Our goal was a uniaxial stress of −1.16 GPa, within 0.20 GPa, for Si6GeSn (Amm2). The question was which strain along [010] under uniaxial stress gave this, and we found out by calculation with PET-MAD-S 1.6 in UPET. We restricted ourselves to -1.6, -0.8, +0.8 and +1.6 %, because no calculations could be carried out at any other setting.

As a starting point we chose −1.6 %. The result was −2.04 GPa. At this point the value was too low. We knew that more stretching needs more tensile stress, so we chose +0.8 % as the next setting, on the side that this pointed to. It gave 0.88 GPa. We drew a straight line through the last two results. It crossed the target at about −0.88 %, so we ran the nearest available setting, −0.8 %, and got −1.03 GPa. This met the target of −1.16 GPa within the tolerance, so we stopped.